We look for the pressure that brings the lattice parameter b of BaCa2Ti3O9 (Cmmm) to 16.2965 Å, with a tolerance of 0.0080 Å, using LDA calculations in SIESTA 5.4.2. The set of available settings is limited to 0, 1.5, 3, 4.5 and 6 GPa.

The first run, at 0 GPa, gives 16.3226 Å. Our value is too high. It is known that pressure usually shortens the lattice parameters, so the search continues with 1.5 GPa. This gives 16.2817 Å. Between 0 GPa and 1.5 GPa the result passes through 16.2965 Å, but neither setting gives a value within the tolerance. The nearer one is 1.5 GPa, with 16.2817 Å. On a straight line between the two results, the target would sit at approximately 1.0 GPa.